## Selecting among crystals that contain tellurium by band gap

Target: a band gap of 1.28 eV, within 0.05 eV. Candidates: 12 crystals that contain tellurium. Method: r2SCAN in GPAW, one crystal per run. Before these calculations, all structures had been relaxed with PBE. The mean atomic mass is already known for every candidate and is listed below.

```
candidate	structure	mean atomic mass (u)
InTe	rock salt	121.21
GaTlTeS	Pm	108.44
Ag2P2TeS5	Cm	56.56
SnTe	WC type	123.16
Re3MoTe4S4	R3m	107.77
CdPbTeSe	R3m	131.55
AgInTe2	I-42d	119.47
ScCoTe	half-Heusler	77.16
GaCuTe2	I-42d	97.12
In2CdTe4	I-4	121.78
Cd2HgTe2Se	I-4m2	126.60
YAuTe2	R3m	135.27
```

For crystals that contain tellurium, previous results indicate that the band gap mostly falls as the mean atomic mass rises: a higher mean atomic mass tends to mean a smaller band gap. The choice of candidate follows this trend.

Starting with GaCuTe2, we obtain 0.55 eV. To bring the value up toward the target, we try a lower mean atomic mass. Ag2P2TeS5, at 56.56 u, gives 1.29 eV. That meets the requirement, and this crystal is the one the search was after. The search took two runs.